## The effective hole mass of crystals that contain indium and the selection of a candidate

Calculations with vdW-DF2 in SIESTA were made one candidate at a time to find which of 11 crystals that contain indium had an effective hole mass of 0.33 mₑ, with a tolerance of 0.06 mₑ. Before these calculations, the structures had been relaxed with a different method, PBE.

Values of the minimum direct gap, known for each candidate from earlier work, are given in the table below.

```
candidate  structure  minimum direct gap (eV)
ScAlIn2N4         Cm                     1.52
Ba2NbInO6     P4/mmm                     1.34
AlGaIn2P4        R3m                     0.79
AlGaIn2N4         Cm                     0.88
YGa2InN4          Cm                     0.76
YAlIn2N4          Cm                     1.13
AlGaIn2O6         R3                     2.02
AlIn2BN4          Cm                     0.82
Ga2InB3N6       P3m1                     0.74
YAl2InN4          Cm                     1.91
GaIn2BiO6         R3                     2.44
```

Previous results had indicated that, among crystals that contain indium, a larger minimum direct gap usually meant a larger effective hole mass, and candidates were chosen with this in view. A first calculation, for AlGaIn2P4, gave an effective hole mass of 0.19 mₑ. As the value was below the target, AlGaIn2N4 was calculated next, having a larger minimum direct gap, 0.88 eV. It gave 0.30 mₑ. This crystal matched the target, and the search was complete after two runs.